**Matching a wanted elastic constant C12 within crystals that contain antimony**

We search 8 crystals that contain antimony for an elastic constant C12 of 53.2 GPa, within 3.0 GPa, calculating one candidate after another with MACE-MPA-0 in MACE.

Earlier calculations provide the volume per atom for every candidate, listed in the following table.

| candidate | structure | volume per atom (Å³) |
|---|---|---|
| BiSb7 | R3m | 33.04 |
| SnSb2O6 | P-31m | 14.86 |
| Al3SbAs2 | I-4m2 | 25.26 |
| AlIn2Sb2P | I-4m2 | 30.57 |
| BaTiNi2Sb2 | R3m | 23.04 |
| Sr2SbPO6 | Fm-3m | 12.89 |
| Ca3SbN | Pm-3m | 23.07 |
| Cd6Sb3As | R-3m | 30.74 |

We can use what is known for crystals that contain antimony. In earlier results, those with a larger volume per atom mostly had a lower elastic constant C12, so that is how we pick. Starting with Cd6Sb3As, we get 29.8 GPa. Below the target, so a smaller volume per atom is next: Ca3SbN with 23.07 Å³. Result: 32.8 GPa. The result falls short, so we pick SnSb2O6, whose volume per atom is smaller at 14.86 Å³. We get 102.0 GPa. From the last two results, a straight line gives a volume per atom of about 20.65 Å³. Closest among the rest is BaTiNi2Sb2 at 23.04 Å³, which gives 46.5 GPa. So here is where the search ends. Going by the results so far and the rule we searched with, the crystal we want should have a volume per atom between 14.86 Å³ and 23.04 Å³. None of the untried candidates falls in that window. The closest we got was BaTiNi2Sb2, at 46.5 GPa.